## Searching films with (11-20) faces that contain copper for a wanted work function

To find which of 11 films with (11-20) faces that contain copper comes within 0.040 eV of a work function of 4.575 eV, I ran PBEsol in GPAW for one candidate at a time. Below is the mean nearest-neighbour distance of each candidate, taken from earlier calculations.

| candidate | crystal structure | film | mean nearest-neighbour distance (Å) |
|---|---|---|---|
| CuAuSn2(11-20) | P-3m1 | 8.5 Å | 2.65 |
| CuRhO2(11-20) | R-3m | 4.6 Å | 1.85 |
| SrGaCu2(11-20) | R-3m | 8.4 Å | 2.58 |
| CoCuSi4(11-20) | R-3m | 7.7 Å | 2.31 |
| Al3CoCu(11-20) | P3m1 | 4.0 Å | 2.40 |
| ZnCuTeS(11-20) | R3m | 5.7 Å | 2.30 |
| Al5In2Cu7(11-20) | – | 10 Å, In at the surface | 2.51 |
| Cu2AsCl(11-20) | P3m1 | 6.6 Å | 2.29 |
| Al4CuRu(11-20) | R-3m | 8.2 Å | 2.46 |
| CdCuS2(11-20) | P3m1 | 7.6 Å | 2.28 |
| Cu2Ag(11-20) | P-3m1 | 6.7 Å | 2.49 |

Earlier results for films with (11-20) faces that contain copper point to a rule that holds for most of them: a larger mean nearest-neighbour distance goes with a smaller work function. The candidates were picked on that basis.

I started with ZnCuTeS(11-20). Its work function comes out as 5.266 eV.

That is too high, so the next candidate has a larger mean nearest-neighbour distance: SrGaCu2(11-20), at 2.58 Å. It gives 3.612 eV.

The last two results give a linear estimate of about 2.42 Å for the mean nearest-neighbour distance. Among the remaining candidates, Al3CoCu(11-20) is nearest at 2.40 Å. It gives 4.558 eV.

This is the crystal in question. The search is finished after three runs.